This page records a search among 8 crystals that contain niobium for a minimum direct gap of 0.70 eV, with a tolerance of 0.09 eV. Each candidate is calculated in turn with revPBE in GPAW.

From previous calculations, the mean nearest-neighbour distance of each candidate is as follows.

```
candidate	structure	mean nearest-neighbour distance (Å)
KNbSe3	R3m	2.657
LiNbO3	R-3	1.950
KNbO3	R3m	2.059
Li2TaNbO6	R3	1.950
KNbS3	R3m	2.523
NaNbS2	P6_3/mmc	2.604
LiNbO3	R3c	1.927
NaNbO3	Amm2	2.007
```

Among crystals that contain niobium, a larger mean nearest-neighbour distance has mostly gone with a smaller minimum direct gap in earlier results. We use this to choose the next candidate. A first calculation, for Li2TaNbO6, yields a minimum direct gap of 3.55 eV. Too high, then, so we look for a larger mean nearest-neighbour distance and pick KNbSe3 (2.657 Å). The result is 0.70 eV. This is the crystal in question, found after two runs.